So here's the problem: for Li2TaNbO6 (R-3), what biaxial strain in the (0001) plane gives an effective hole mass of 2.280 mₑ, to within 0.010 mₑ? We'll work it out with mBJ calculations in VASP. The structures weren't relaxed again. They had been relaxed with PBE before. Runs exist for -1, 0, +1 and +2 %. Those are the only settings we can pick from.

Starting at +2 %, the result is 2.586 mₑ. So the opening run was at the edge of the range, and it gave too high a value. There is no room to go further out, which means every remaining candidate is on one side. We take +1 % next and get 2.432 mₑ. A straight line through the last two results hits the target at roughly 0.0 %. The nearest setting to that is 0 %, which gives 2.314 mₑ. We're closer but still short of the target, so we go on to -1 %. That gives 2.286 mₑ. That meets the target of 2.280 mₑ within the tolerance. The search took four runs in total.